### Finding the crystal among crystals of four elements with the wanted net spin moment per atom

The aim here is to find, among 13 crystals of four elements, one with a net spin moment per atom of 0.58 μB to within 0.04 μB. Each candidate gets its own LDA calculation in GPAW 26.7.0, one after the other. The crystal structures were relaxed beforehand with PBEsol. We already have the density of states near the Fermi level for all candidates from earlier work, as follows.

```
candidate	DOS within 0.2 eV of the Fermi level (states/eV per atom)
Sr2CrFeSe6 (Fm-3m)	0.9
Cr2GaCuSe6 (R3)	0.4
Co3Pd3Si2Ge (Pm)	0.9
La2TiMnS6 (Fm-3m)	0.5
MnFe3NiPd (Pm)	1.4
Co3Pd3PtW (P-4m2)	0.9
Mn2GaNi4Pb (R-3m)	0.6
MnFeSeS (R3m)	0.6
ZnCo3PdPt3 (P4mm)	1.0
LiFeAgTe2 (C2/m)	1.0
Mn2CuAgP2 (Pmm2)	0.4
KVTeO (Pmm2)	0.4
ZrTi2CrC4 (C2/m)	0.5
```

We lean on earlier results for crystals of four elements, in which a higher density of states near the Fermi level mostly goes together with a larger net spin moment per atom.

Our first calculation, for Mn2CuAgP2, gives 0.00 μB.

Since we fell short, the next candidate is Sr2CrFeSe6, whose density of states near the Fermi level is higher at 0.9 states/eV per atom. It comes out at 0.58 μB.

So this is the crystal we were looking for, and the search ends after two runs.